Using PBEsol in the unnamed code, we will search for the pressure at which the density of InTe (rock salt) comes to 6.920 g/cm³, allowing a deviation of 0.040 g/cm³. Before you choose, check which settings are available. The calculations exist only for 0, 2, 4, 6 and 8 GPa.

Starting at 8 GPa, the result is 7.778 g/cm³. So far the value is too high. Since pressure raises the density, the next setting should lie on the side this points to, so we try 6 GPa. It gives 7.590 g/cm³. Next, we draw a straight line through the last two points. It meets the target near -1.1 GPa, so we run at 0 GPa, the closest setting, and get 6.898 g/cm³. This result is close enough to the target of 6.920 g/cm³, and the search stops here after three runs.